Target minimum direct gap for GaSb (zinc blende): search over the strain along [001] under uniaxial stress

It is to be determined at which strain along [001] under uniaxial stress a minimum direct gap of 0.30 eV ± 0.01 eV is obtained for GaSb (zinc blende). r2SCAN+rVV10 calculations are run in VASP for this. Only the settings 0, +1, +2 and +3 % can be used for the runs.

First, 0 % is tried. This gives 0.48 eV. Too high a value was returned by the first run, made at an extreme setting. This left settings on a single side, of which +1 % was taken next. It gave 0.42 eV. From a straight line through the last two results, the target is expected near +3.0 %. The run is made at +3 % and gives 0.30 eV. The target of 0.30 eV is reached within the tolerance. No further settings were tried.